Among 13 crystals that contain scandium, a maximum zone-centre phonon frequency without LO shift of 565 cm⁻¹, within 20 cm⁻¹, is sought. Each candidate is calculated in turn with r2SCAN in the unnamed plane-wave code. Earlier calculations provide the bulk modulus listed below for each candidate.

\begin{tabular}{lr}
\hline
candidate & bulk modulus (GPa) \\
\hline
ScInN2 (P-3m1) & 160 \\
ScAl2InN4 (P3m1) & 170 \\
Y2Sc3InN6 (C2/m) & 189 \\
Sc3InN (Pm-3m) & 113 \\
Sc4AlInN6 (C2/m) & 213 \\
ScAl2GaN4 (P4/mmm) & 241 \\
ScInSi2O7 (C2) & 171 \\
ScTaO4 (Pnc2) & 187 \\
LaSc2S4I (P4/mmm) & 54 \\
ScAlGa2O6 (R3) & 219 \\
Sc2AlBiO6 (R3) & 174 \\
ScAg (CsCl type) & 89 \\
Y2Sc5GaN8 (P4/mmm) & 197 \\
\hline
\end{tabular}

Within crystals that contain scandium, earlier results show bulk modulus and maximum zone-centre phonon frequency without LO shift mostly rising together, a higher bulk modulus with a higher maximum zone-centre phonon frequency without LO shift. This guides the search. First candidate: ScAlGa2O6. Its maximum zone-centre phonon frequency without LO shift comes out as 700 cm⁻¹. The value lies above the target, so ScTaO4 is chosen for its lower bulk modulus, 187 GPa. It yields 856 cm⁻¹. Against the rule of thumb, ScTaO4 moved the result away from the target. The bulk modulus does not decide alone. We need a lower result, so we take Sc3InN, with a lower bulk modulus of 113 GPa. The calculation gives 477 cm⁻¹. The result lies below the target, so ScInN2 is tried next, as its bulk modulus is higher (160 GPa). It gives 572 cm⁻¹. This meets the target within the tolerance, so the search ends here with this crystal.